Calculations with PBEsol in VASP 6.6.1 are run on 15 crystals of space group P3 in turn. The aim is a band gap of 4.71 eV. The tolerance is 0.20 eV. Earlier calculations give the mean nearest-neighbour distance for every candidate. They are listed below.

```json
[
  {"candidate": "BaLi2MgAsPO8", "mean nearest-neighbour distance (Å)": 1.796},
  {"candidate": "Ta3Nb3C2N", "mean nearest-neighbour distance (Å)": 2.156},
  {"candidate": "Na6SO5", "mean nearest-neighbour distance (Å)": 1.950},
  {"candidate": "Ta3Nb3CN2", "mean nearest-neighbour distance (Å)": 2.151},
  {"candidate": "La6Ag2SiGeS14", "mean nearest-neighbour distance (Å)": 2.435},
  {"candidate": "K3NaTeSeO6", "mean nearest-neighbour distance (Å)": 2.082},
  {"candidate": "Ta2NbC3", "mean nearest-neighbour distance (Å)": 2.156},
  {"candidate": "MgZn4CdO6", "mean nearest-neighbour distance (Å)": 1.983},
  {"candidate": "Zr2HfW3N6", "mean nearest-neighbour distance (Å)": 2.110},
  {"candidate": "Ba2SrSi6N2O12", "mean nearest-neighbour distance (Å)": 1.772},
  {"candidate": "Na3S2O", "mean nearest-neighbour distance (Å)": 2.079},
  {"candidate": "Si6GeSn3C2", "mean nearest-neighbour distance (Å)": 2.054},
  {"candidate": "Ta3V3C2N", "mean nearest-neighbour distance (Å)": 2.051},
  {"candidate": "Sc2AlGa3PN5", "mean nearest-neighbour distance (Å)": 1.993},
  {"candidate": "YGaIn4N6", "mean nearest-neighbour distance (Å)": 2.081}
]
```

Among crystals of space group P3, a larger mean nearest-neighbour distance mostly goes with a smaller band gap. The search uses this to choose the next candidate. Candidate one is Sc2AlGa3PN5. It yields 2.28 eV. The value is too low. Ba2SrSi6N2O12 is calculated next, because its mean nearest-neighbour distance of 1.772 Å is smaller. The result is 4.62 eV. The target of 4.71 eV is met by this crystal. The search stops after two runs.